This section searches 14 crystals of space group R3m that contain arsenic for a formation energy of -0.18 eV/atom, with a tolerance of 0.01 eV/atom. We compute the formation energy of one candidate after another with PBEsol+D3(BJ) in SIESTA. The starting point is the volume per atom of each candidate, which earlier calculations supply as follows.

| candidate | volume per atom (Å³) |
|---|---|
| Ca3AsPO8 | 11.6 |
| ZnAlAsSe | 22.4 |
| Ga4SbAsP2 | 22.5 |
| Al2AsP | 21.4 |
| Al5SbAs4 | 23.9 |
| Al5As4N | 20.0 |
| Al5As2P3 | 21.2 |
| AlCdAsSe | 24.7 |
| In5As2P3 | 26.2 |
| Al5As4P | 22.2 |
| Al2SbAs | 25.6 |
| Ga5As2P3 | 20.9 |
| Zn2AsBr | 23.8 |
| AlHgAsSe | 25.0 |

Among crystals of space group R3m that contain arsenic, a larger volume per atom mostly goes with a higher formation energy, as earlier results show. The search uses this relation to choose its candidates.

The first candidate is AlHgAsSe, and its formation energy comes out as -0.32 eV/atom. Since the result falls short of the target, the next candidate has a larger volume per atom. We take Al2SbAs (25.6 Å³) and find -0.18 eV/atom. Here the result agrees with the target of -0.18 eV/atom, which identifies this crystal as the one sought.